We want to find the biaxial strain in the (0001) plane at which WMoSeS3 (P3m1) has an in-plane stress of 2.605 GPa, within 0.500 GPa. The runs are done with PET-OMAD-S+D3(BJ) in UPET. Keep in mind that calculations are available only at -1.6, -0.8, +0.8 and +1.6 %, so the answer has to be one of these settings.

We start at +1.6 % and obtain 4.513 GPa. So far the result is too high. Recall that more stretching needs more tensile stress. Following that, we try −0.8 % next and obtain −2.396 GPa. Drawing a straight line through the last two results, we expect the target at about +0.94 %. The nearest setting we can use is +0.8 %, and it gives 2.339 GPa. This is within the tolerance, so the search stops here.

The following table gathers every run from the steps above, in the order they were made.

| strain (%) | in-plane stress (GPa) |
|---|---|
| 1.6 | 4.513 |
| −0.8 | −2.396 |
| 0.8 | 2.339 |